Candidates are calculated one after another until one has a band gap of 2.218 eV, within 0.100 eV. The pool holds 12 crystals of three elements. The method is HSE03 in VASP 6.6.1. The structures used here come from an earlier relaxation with HSE06. Already known for all candidates is the mean atomic mass. It appears in the table.

```json
[
  {"candidate": "CaAg2S2 (P-3m1)", "mean atomic mass (u)": 64.0},
  {"candidate": "AlGa3Ru2 (C2)", "mean atomic mass (u)": 73.0},
  {"candidate": "ScCuS2 (R-3m)", "mean atomic mass (u)": 43.2},
  {"candidate": "Mg3ZnS4 (P-43m)", "mean atomic mass (u)": 33.3},
  {"candidate": "AlAgSe2 (I-42d)", "mean atomic mass (u)": 73.2},
  {"candidate": "CuScO2 (R-3m)", "mean atomic mass (u)": 35.1},
  {"candidate": "SrSnO3 (cubic perovskite)", "mean atomic mass (u)": 50.9},
  {"candidate": "Mg3ZnSe4 (P-43m)", "mean atomic mass (u)": 56.8},
  {"candidate": "ScCuSe2 (R-3m)", "mean atomic mass (u)": 66.6},
  {"candidate": "AlGaRu (Fdd2)", "mean atomic mass (u)": 65.9},
  {"candidate": "Al3GaRu2 (C2)", "mean atomic mass (u)": 58.8},
  {"candidate": "AlWO4 (C2/m)", "mean atomic mass (u)": 45.8}
]
```

For crystals of three elements, the mean atomic mass and the band gap tend to move in opposite directions. A higher mean atomic mass usually means a smaller band gap. The search uses this pattern.

1. The first candidate is AlWO4. Its band gap comes out as 2.091 eV.
2. The target is higher. Hence ScCuS2 is tried, whose mean atomic mass is lower at 43.2 u. Its value is 2.179 eV.

This crystal meets the target of 2.218 eV. The search ends here.